We want the biaxial strain in the (10-10) plane at which the maximum zone-centre phonon frequency without LO shift of MoP (WC type) reaches 420.66 cm⁻¹, within 2.00 cm⁻¹. PBE calculations in the unnamed code answer this. Our data set gives results at -3, -2, -1 and 0 % only.

We start at 0 %. The result is 398.55 cm⁻¹.
With the first run placed at the extreme end of the range and its result too low, the search could only move in one direction. -2 % was therefore tried next, giving 417.27 cm⁻¹.
We are closer but not there. So we continue to -3 % and get 425.09 cm⁻¹.
We find no suitable setting. The target of 420.66 cm⁻¹ falls between the results for the neighbouring settings -3 % and -2 %. Both lie outside the tolerance. Of the two, -2 % comes closest with 417.27 cm⁻¹. Interpolating in a straight line, we estimate the target at about -2.4 %.